## TiRu (CsCl type): biaxial strain in the (001) plane required for a target volume per atom

Calculations with PBE in VASP 6.6.1 determine at which biaxial strain in the (001) plane the volume per atom of TiRu (CsCl type) reaches 14.437 Å³ within 0.020 Å³. Calculations are available only at -2.4, -1.6, -0.8 and 0 %.

Starting at 0 %, the result is 14.604 Å³.

The value so far is too high. Since stretching a crystal usually gives it more volume, the next setting is -0.8 %, which gives 14.438 Å³.

The target of 14.437 Å³ is thus met within tolerance, after two runs.